Using r2SCAN in VASP 6.6.1, we look for the pressure at which HfO2 (Pca2_1) reaches an effective electron mass of 1.841 mₑ, allowing 0.010 mₑ either way. The available settings are 0, 2.5, 5, 7.5 and 10 GPa, and no others can be run.

We start at 0 GPa and get 1.882 mₑ. The first run already used the setting at one end of the range, and the result came out too high. That leaves only the settings on one side, so the next run uses 5 GPa, which gives 1.784 mₑ.

A linear estimate based on the last two runs lands at about 2.1 GPa. The run at the nearest setting, 2.5 GPa, gives 1.834 mₑ. This is close enough to the target of 1.841 mₑ, which ends the search after three runs.